# Locating a target value of band gap among crystals of four elements

We sought, among 11 crystals of four elements, a crystal with a band gap of 4.12 eV, within 0.20 eV. The band gap was calculated for one candidate at a time with vdW-DF-C09 in SIESTA. All calculations used structures that had been relaxed beforehand with r2SCAN. Known values of mean atomic mass for the candidates are collected in the table below.

| candidate | mean atomic mass (u) |
|---|---|
| SrHfAl2O6 (R32) | 42 |
| PdPtSiGe (Pmn2_1) | 101 |
| Co2Ni2RuSi10 (R3m) | 41 |
| LiWBiO6 (Imma) | 55 |
| Sc4Sb2AsP (P2/m) | 66 |
| BaHf2PbO6 (P4/mmm) | 80 |
| KLaMgH6 (P3m1) | 23 |
| BaZrAl2O6 (P2_1/c) | 38 |
| ZrAl2PbO6 (R32) | 45 |
| Hf3Mo3C2N4 (P-3m1) | 75 |
| NiPtSiGe (Pmn2_1) | 89 |

For crystals of four elements, earlier calculations indicate that the band gap is mostly smaller where the mean atomic mass is higher. This relation informed the order in which candidates were examined.

Starting with SrHfAl2O6, the calculated band gap is 3.77 eV. The result is under the target, so we moved to BaZrAl2O6, a crystal with a lower mean atomic mass (38 u). Its value is 3.99 eV. This crystal meets the requirement, and no further candidates were examined.